Question: at which strain along [100] under uniaxial stress does the density of Ta3CN2 (Pmm2) reach 14.25 g/cm³, within 0.01 g/cm³? We answer this with PBEsol calculations in VASP. Runs can be done at -2.4, -1.6, -0.8 and 0 % and nowhere else. Any answer has to come from one of these settings.

At -1.6 %, the first calculation gives 14.18 g/cm³. The last result is too low. The relevant physics is that stretching a crystal usually lowers its density. -2.4 % lies on the side this suggests. Its result is 14.25 g/cm³. That is close enough to 14.25 g/cm³. We stop after two runs.